Search among crystals that contain platinum for a target minimum direct gap

The task is to find which of 13 crystals that contain platinum has a minimum direct gap of 2.990 eV, within 0.080 eV. The minimum direct gap is calculated for one candidate at a time with r2SCAN in VASP 6.6.1. The input structures were relaxed with PBE prior to this work. Candidates and their known mean atomic masses:

```
candidate         mean atomic mass (u)
CaZnPt2F12 (P-1)                 45.22
ZnCdPt2F12 (P-1)                 49.75
Zr2NiPtSn2 (R3m)                112.27
PtSiS (P2_13)                    85.08
ZnHgPt2F12 (P-1)                 55.26
HfPtSe2S2 (Imm2)                 99.27
Cs2Pt (P6_3/mmc)                153.63
K2PtF6 (P-3m1)                   43.03
Zr3PtS8 (R-3m)                   60.44
Rb2PtS2 (Immm)                   86.03
PtS (P4_2/mmc)                  113.57
PtSnSe4 (Imma)                  104.95
CdPtF6 (R-3)                     52.68
```

In earlier results for crystals that contain platinum, mean atomic mass and minimum direct gap mostly change in opposite directions. Candidates are chosen accordingly.

1. HfPtSe2S2 is calculated first and gives 0.752 eV.
2. Below target. Next is K2PtF6, with a lower mean atomic mass (43.03 u). Result: 2.984 eV.

This meets the target of 2.990 eV, so the search ends with this crystal after two runs.